Finding a target minimum direct gap among crystals of space group Cc

Which of 12 crystals of space group Cc has a minimum direct gap of 4.0 eV, within 0.1 eV? The minimum direct gap is calculated for one candidate at a time, with LDA in VASP.

From earlier calculations, we already have the mean nearest-neighbour distance for each candidate:

| candidate | mean nearest-neighbour distance (Å) |
|---|---|
| TiSiN2O | 1.7017 |
| ZnCdSb3I | 2.6695 |
| SiGeN2O | 1.6897 |
| Li2SO3 | 1.6604 |
| Au2GeS3 | 2.2747 |
| HfSiN2O | 1.7167 |
| HfSnO4 | 1.9126 |
| Ag2GeS3 | 2.2870 |
| Ga2Se3 | 2.3679 |
| Li2SeO3 | 1.7886 |
| MgCd2Se3 | 2.5651 |
| Ga2BP3 | 2.0875 |

For crystals of space group Cc, earlier results help. When the mean nearest-neighbour distance is larger, the minimum direct gap is mostly smaller. The choice follows this trend.

The search begins with MgCd2Se3. It gives 1.1 eV.

The value is below the target. Next is HfSnO4, with a smaller mean nearest-neighbour distance of 1.9126 Å. It gives 3.8 eV.

Next comes a linear estimate: a mean nearest-neighbour distance of about 1.8643 Å. That points to Li2SeO3, whose mean nearest-neighbour distance is 1.7886 Å. It gives 3.9 eV.

The result matches 4.0 eV within the tolerance. The search among the crystals stops here.